This search looks among 12 crystals of two elements for one with a density of states near the Fermi level of 0.167 states/eV per atom, within 0.010 states/eV per atom. Candidates are calculated one by one with r2SCAN in the unnamed plane-wave code. Relaxation of the structures was done earlier, with rVV10.

All candidates have a known mean atomic mass. The table gives these values.

```
candidate    structure  mean atomic mass (u)
PtSe2        CdI2 type                 117.7
Ge2Pb3            R-3m                 153.4
Ge2C3              R3m                  36.3
In3Ge2            R-3m                  97.9
Ge2C3             R-3m                  36.3
SiC              P-6m2                  20.0
FeI2         CdI2 type                 103.2
Bi3As               Cm                 175.5
Si2C3             R-3m                  18.4
Sn2C3              R3m                  54.7
GeTe       zinc blende                 100.1
Sn2C3             R-3m                  54.7
```

Among crystals of two elements, a higher mean atomic mass mostly goes with a higher density of states near the Fermi level. This follows from earlier results and guides the search.

We start with Bi3As, which gives 0.228 states/eV per atom. Since the value is too high, we move to a lower mean atomic mass. The candidate is PtSe2 (117.7 u), which gives 0.165 states/eV per atom. This matches the target of 0.167 states/eV per atom. The search stops with this crystal.